Setting the mean nearest-neighbour distance of Ni3N (P6_322) by biaxial strain in the (0001) plane

Target: a mean nearest-neighbour distance of 1.876 Å for Ni3N (P6_322), tolerance 0.001 Å. Variable: biaxial strain in the (0001) plane. Calculations: PBE in VASP 6.6.1. Runs are available only at the following settings: -2, -1, 0, +1 and +2 %.

At +2 %, the first result is 1.893 Å.

Status: too high. Because stretching a crystal usually moves its atoms apart, the search moves to 0 %, which yields 1.884 Å.

Drawing a straight line through the last two points puts the target near -1.8 %. The run at -2 %, the closest available setting, gives 1.876 Å.

This satisfies the tolerance, so no further runs are needed. Total: three runs.